The aim of this part was to find the share of Nb replaced by Ta at which the density of Nb3AlCN3 (Pmm2) reached 8.9 g/cm³, within 0.3 g/cm³. To answer this, calculations were run with r2SCAN in VASP. Calculations could be done only for the settings 0, 33.3, 66.7 and 100 %, and no values between or beyond these were available.

The first run, at 0 %, gave 7.2 g/cm³.

The value from the first run was too low, and that run had been made at one end of the range of settings. This left only settings on one side, and of these 66.7 % was run next, giving 10.7 g/cm³.

From a straight line through the two most recent runs, the target lay at about 32 %. The next run was made at 33.3 %, the nearest available setting, and gave 9.0 g/cm³.

The result was within the tolerance, and the search ended here after three runs.

All the runs described above are listed in the table below, in the order in which they were carried out.

```
share replaced (%)  density (g/cm³)
0                               7.2
66.7                           10.7
33.3                            9.0
```